Question: which of 10 films that contain hydrogen has an ionisation energy of 6.924 eV, within 0.100 eV? Method: LAK in VASP, one candidate per run. The geometries used here come from an earlier relaxation with PBEsol.

Earlier calculations give the band gap of each candidate. They are listed below.

| candidate | crystal structure | film | band gap (eV) |
|---|---|---|---|
| BaSrH2Cl2(100) | – | 9 Å, Sr at the surface | 4.55 |
| BaPbH2Cl2(100) | – | 9 Å, Pb at the surface | 2.64 |
| CsHClF(010) | Ima2 | 3.4 Å | 5.75 |
| Ge4H(0001) | – | 13 Å, H-capped, H at the surface | 0.85 |
| LiH(110) | rock salt | 18.3 Å | 3.81 |
| KH(110) | rock salt | 11.9 Å | 3.06 |
| Ca2HN(11-20) | P-3m1 | 10.4 Å | 0.85 |
| BaHCl(100) | – | 9 Å, Ba at the surface | 4.15 |
| YHSe(11-20) | P-6m2 | 7.6 Å | 2.17 |
| BaCaH2Cl2(100) | – | 9 Å, Ca at the surface | 4.49 |

The choice is guided by earlier results for films that contain hydrogen. In these, a larger band gap mostly comes with a higher ionisation energy.

The first candidate is KH(110). Its ionisation energy comes out at 3.659 eV. The value falls short. Moving to a larger band gap, the next candidate is CsHClF(010) (5.75 eV). It gives 6.948 eV. This crystal is the match. The search took two runs.